**A target mean nearest-neighbour distance among crystals of three elements**

We have 14 crystals of three elements and want one with a mean nearest-neighbour distance of 2.53 Å, give or take 0.04 Å. The mean nearest-neighbour distance is obtained from MACE-MPA-0 calculations in MACE 0.3.16, for one candidate after another. We already have the mean atomic mass for all candidates. These values are listed here.

| candidate | structure | mean atomic mass (u) |
|---|---|---|
| PdPtSi | Pm | 109.86 |
| Ag3AsO3 | R3c | 63.79 |
| LaAg3Si2 | P6/mmm | 86.45 |
| Ag3Pd3Sb2 | I-4m2 | 110.80 |
| Bi2Te2O | P4/nmm | 137.83 |
| ZnBeO2 | I-42d | 26.60 |
| V4AlC3 | P6_3/mmc | 33.35 |
| LiMgH2 | P4/mmm | 8.32 |
| Mg4Se3S | R3m | 45.77 |
| RbYTe2 | P6_3/mmc | 107.39 |
| PdPtS2 | P-3m1 | 91.41 |
| Mn4ZnO8 | C2/m | 31.78 |
| Mg4ReN4 | P-43m | 37.72 |
| Cd2AgAu | Heusler | 132.41 |

The choice is guided by what earlier results show for crystals of three elements, namely that a higher mean atomic mass mostly comes with a larger mean nearest-neighbour distance.

The search begins with LiMgH2, which gives 2.03 Å.

Since this falls short, we choose a candidate with a higher mean atomic mass, namely Ag3AsO3 (63.79 u). Its result is 2.01 Å.

The result for Ag3AsO3 moved away from the target, against the rule of thumb, so the mean atomic mass is evidently not all that counts. We continue the search. To bring the value up, we pick Ag3Pd3Sb2, whose mean atomic mass of 110.80 u is higher. This yields 2.87 Å.

A linear estimate based on the last two results suggests a mean atomic mass of about 92.21 u. We therefore calculate PdPtS2, whose mean atomic mass of 91.41 u is the nearest remaining, and find 2.53 Å.

This is the crystal we were looking for, and the search ends here.